AlInTeSe (P3m1): finding the biaxial strain in the (0001) plane for a given density

We seek the biaxial strain in the (0001) plane at which AlInTeSe (P3m1) has a density of 5.03 g/cm³ (tolerance 0.01 g/cm³). The density is calculated with LDA, using CP2K. Calculations can only be run at the following settings: -0.8, 0, +0.8 and +1.6 %.

A first calculation at 0 % yields 4.97 g/cm³. The current result is too low. Given that stretching a crystal usually lowers its density, -0.8 % is the sensible next choice, and it yields 5.03 g/cm³. That lies within the tolerance, and the search is complete after two runs.